Search among crystals of space group I4/mmm for a wanted maximum atomic spin moment

Among 13 crystals of space group I4/mmm, we looked for a crystal with a maximum atomic spin moment of 0.941 μB, within 0.090 μB. Each candidate was calculated separately with PBEsol in FLEUR. All structures used here had first been relaxed with r2SCAN. The table below gives the density of states near the Fermi level for each candidate, taken from calculations made earlier.

\begin{tabular}{lr}
\hline
candidate & DOS within 0.2 eV of the Fermi level (states/eV per atom) \\
\hline
TiTa2Cr2C5 & 0.50 \\
CaCo2As2 & 0.55 \\
Sr2VO4 & 0.33 \\
Hf2Ru3N5 & 0.62 \\
MnNi3 & 1.29 \\
ThFe2 & 1.25 \\
Ti3Cu4 & 0.53 \\
VRh2Sn & 0.91 \\
ThMn2 & 1.45 \\
VAg8 & 0.70 \\
CoNi3 & 1.35 \\
VPb2O4 & 0.31 \\
VCu8 & 0.73 \\
\hline
\end{tabular}

Previous results for crystals of space group I4/mmm pointed to a larger maximum atomic spin moment in those with a higher density of states near the Fermi level, and this served as the guide for the search. First, ThMn2 was calculated, giving a maximum atomic spin moment of 2.848 μB. With the result too high, we chose Hf2Ru3N5, whose density of states near the Fermi level of 0.62 states/eV per atom was lower. Its calculation gave 0.896 μB. This was the crystal in question, found after two runs.